**Which of the crystals of space group R3 has the wanted band gap?**

Which crystal has a band gap of 0.913 eV, within 0.100 eV? There are 12 crystals of space group R3 to choose from. We calculate the band gap for one at a time, with r2SCAN in GPAW 26.7.0. The crystal structures were relaxed beforehand with PBE.

We start from the mean atomic mass, which is known for all candidates:

| candidate | mean atomic mass (u) |
|---|---|
| ScAlBi2O6 | 59 |
| LiTa2CuO6 | 53 |
| ScAl5N6 | 22 |
| CrFe3O6 | 32 |
| LuAl2GaO6 | 39 |
| Mg2WGeO6 | 40 |
| LiTa2AuO6 | 66 |
| ScAlGa2Se6 | 69 |
| LiTa2AgO6 | 57 |
| LuSc2AlO6 | 39 |
| GaIn3S6 | 61 |
| Cd2GeSnO6 | 51 |

What do earlier results tell us? For crystals of space group R3, the band gap is mostly smaller when the mean atomic mass is higher. We pick candidates with this in mind.

For ScAlBi2O6, the first candidate, we get 3.364 eV.

We are too high. A crystal with a higher mean atomic mass should help. ScAlGa2Se6 has 69 u and gives 0.948 eV.

This is the crystal sought. We found it after two runs.